We determine the biaxial strain in the (0001) plane at which the maximum atomic spin moment of MnSbS3 (R-3) reaches 3.294 μB within 0.006 μB, using HSE06 calculations in the unnamed code. Geometry relaxation had been carried out with rVV10 before these calculations. The accessible settings are limited to -2.4, -1.6, -0.8 and 0 %.

A first calculation at 0 % returns 3.408 μB.

Starting from the outermost setting produced a result that was too high. This leaves one side of the range, and −0.8 % is tried next, giving 3.368 μB.

A straight line through the last two runs reaches the target near −2.28 %. The nearest available setting, −2.4 %, gives 3.290 μB.

Reaching 3.290 μB at −2.4 %, the calculation meets the target.